### Determination of the share of Si replaced by Sn at which Si5GeN8 (Pm) reaches a specified lattice parameter b

The following runs, performed with PBEsol in VASP, seek the share of Si replaced by Sn that brings the lattice parameter b of Si5GeN8 (Pm) to 2.930 Å, with a tolerance of 0.020 Å. Calculations are available only at the following settings: 0, 40, 60, 80 and 100 %.

The initial setting is 80 %, and the corresponding result is 3.269 Å.

As the result exceeds the target and the direction of change is not yet known, a further run follows at 40 %, giving 3.087 Å.

From the last two runs, a linear estimate puts the target at about 5 %. Of the settings available, 0 % lies closest, and there the result is 2.939 Å.

With this result inside the tolerance, the search is complete after three runs.